**Finding a crystal with a set work function among films that contain germanium**

Among 11 films that contain germanium, we looked for a work function of 4.65 eV to within 0.04 eV, calculating one candidate at a time with PBE in GPAW. Each candidate's mean nearest-neighbour distance had been calculated earlier. These values are given below.

```
candidate        crystal structure                     film  mean nearest-neighbour distance (Å)
V2WGe6(001)                   C222                   19.9 Å                                2.564
RhGe(001)                     Pnma                    9.7 Å                                2.468
ScGe(010)                     Cmcm                    5.1 Å                                2.769
NiGe(001)                     Pnma                    5.8 Å                                2.350
Ni2SiGe(110)                  Pmm2                    9.1 Å                                2.347
VGeO4(010)                    Cmmm                   12.9 Å                                1.871
W2Si2GeSn(110)                   –   9 Å, Sn at the surface                                2.614
TiMoSi2Ge2(110)               F222                    8.4 Å                                2.531
WSiGe(100)                    Cmmm                    7.0 Å                                2.562
MoSiGe(100)                   Cmmm                    7.0 Å                                2.583
YScAlGe2Sn(100)                  –  10 Å, Sc at the surface                                2.800
```

Earlier results for films that contain germanium showed that those with a larger mean nearest-neighbour distance mostly have a smaller work function. This guided the choice of candidates.

A first calculation for V2WGe6(001) gave 4.35 eV.

The result fell short of the target, so we went to RhGe(001), whose mean nearest-neighbour distance of 2.468 Å is smaller. It gave 4.48 eV.

From a linear estimate through the last two results, the target lay near a mean nearest-neighbour distance of 2.342 Å. Of the candidates left, Ni2SiGe(110) came closest with 2.347 Å. It gave 4.65 eV.

So this was the crystal in question, found after three runs.